Tuning YB3O6 (Ibam) to a set density through the biaxial strain in the (100) plane

For YB3O6 (Ibam), the biaxial strain in the (100) plane is changed until the density comes to 3.603 g/cm³, within 0.010 g/cm³. Method: PBEsol. Program: the unnamed code. Runs are available only at -2.4, -1.2, 0, +1.2 and +2.4 %.

First run: 0 %, giving 3.713 g/cm³.

The value is too high, and stretching a crystal usually lowers its density. So +2.4 % comes next. It gives 3.598 g/cm³. This meets the target of 3.603 g/cm³. No further runs.